Calculations with Stillinger-Weber in LAMMPS 22 Jul 2025 locate the pressure at which the lattice parameter a of Hg3Te2Se (I-4m2) comes to 4.361 Å, accepting a deviation of 0.009 Å. We compute this quantity only at 0, 2, 4 and 6 GPa.

Starting at 0 GPa, we obtain a value of 4.476 Å.

The value so far is too high. Since pressure usually shortens the lattice parameters, the next run uses 4 GPa, which gives 4.355 Å.

This meets the target: 4 GPa gives 4.355 Å.